Which pressure gives SiGeO4 (C2) the density we want?

I want the density of SiGeO4 (C2) to come to 3.279 g/cm³, within 0.050 g/cm³, and I search for the pressure that achieves this with PBEsol calculations in the unnamed code. I can only run the calculations at 0, 3, 6, 9 and 12 GPa, so the answer must be picked from these settings.

Starting at 12 GPa, I obtain 3.880 g/cm³.

The current result is too high. I use the fact that pressure raises the density to choose the side, and run 6 GPa. The result is 3.520 g/cm³.

By a straight line through the two most recent points, the target lies at about 2.0 GPa. At 3 GPa, the closest setting I can use, I get 3.275 g/cm³.

This meets the target of 3.279 g/cm³ within the tolerance, and the search stops.